The minimum direct gap of AlGaInN3 (P3m1) as a function of strain along [0001] under uniaxial stress

At which strain along [0001] under uniaxial stress does the minimum direct gap of AlGaInN3 (P3m1) reach 0.267 eV, within 0.010 eV? This is answered by calculations with PBEsol in ABINIT 10.8.3. Only the settings 0, +1.2, +2.4 and +3.6 % can be computed.

A first calculation at +1.2 % gives 0.459 eV. The value is above the target. Since a single point gives no direction, a second run follows at +3.6 %. It gives 0.262 eV. The result lies within the tolerance of the target value, and the search stops after two runs.